The task is to find which of 8 crystals of four elements has a minimum direct gap of 4.79 eV, within 0.10 eV. The minimum direct gap is calculated for one candidate at a time with PBE0+D3(BJ) in the unnamed code. The geometries used here come from an earlier relaxation with r2SCAN. The table below lists the mean atomic mass of each candidate, which is already known.

| candidate | mean atomic mass (u) |
|---|---|
| YGa6InN8 (C2/m) | 45.88 |
| YScGa6N8 (C2/m) | 41.52 |
| YAlGa6N8 (C2/m) | 40.39 |
| La2YSc3O9 (P4/mmm) | 43.04 |
| AlGa2InAs4 (R3m) | 72.62 |
| AlGa2InSb4 (R3m) | 96.04 |
| La2YAl3O9 (P4/mmm) | 39.44 |
| AlGa2InP4 (R3m) | 50.64 |

Earlier results for crystals of four elements show that those with a higher mean atomic mass mostly have a smaller minimum direct gap. This guides which candidate to try next.

Our first calculation, for La2YAl3O9, gives a minimum direct gap of 5.76 eV.

That is too high, so the next candidate has a higher mean atomic mass: AlGa2InP4, with 50.64 u. It gives 2.46 eV.

A straight line through the last two results puts the target at a mean atomic mass of about 42.73 u. Of the candidates left, La2YSc3O9 comes nearest (43.04 u), and it gives 4.82 eV.

That settles it after three runs: this crystal is the one we were looking for.